**Finding the share of Ti replaced by Hf that gives Y4Ti3SnO14 (R-3m) a set lattice parameter a**

At which share of Ti replaced by Hf does the lattice parameter a of Y4Ti3SnO14 (R-3m) come to 7.262 Å, within 0.009 Å? We find out with r2SCAN in VASP. We restrict the search to the settings we can compute, which are 0, 33.3, 66.7 and 100 %.

At 100 % the calculation gives 7.382 Å. The first run used a setting at one end of the range and gave a value that is too high. Only settings on one side remain. The next run therefore uses 33.3 %, which gives 7.265 Å. This is close enough. We end the search here.